The aim is the biaxial strain in the (001) plane that brings the volume per atom of Al2WMo (C2/m) to 14.733 Å³ within 0.040 Å³. The calculations use PET-MAD-S 1.6 in UPET. Calculations are available only at -2, -1, 0, +1 and +2 %.

At 0 %, the first calculation yields 15.156 Å³.

It is known that stretching a crystal usually gives it more volume. As the result was too high, the search moved to -2 % and obtained 14.724 Å³.

With this, the search for 14.733 Å³ is complete after two runs.